The aim is to establish the share of Ta replaced by V for which the density of ZrTaCN (P3m1) lies within 0.20 g/cm³ of 9.31 g/cm³. To this end, runs at several settings were made with SevenNet-l3i5 in SevenNet. Only the settings 0, 25, 50, 75 and 100 % are accessible to calculation.

The search begins at 75 %, where the value obtained is 7.32 g/cm³. This is too low. Since a single run does not show in which direction to proceed, a second run is made at 50 %. It gives 8.27 g/cm³.

A straight line through the last two runs reaches the target at about 23 %. The nearest available setting is 25 %, which gives 9.17 g/cm³. The deviation from the target is within the tolerance, and the search ends here.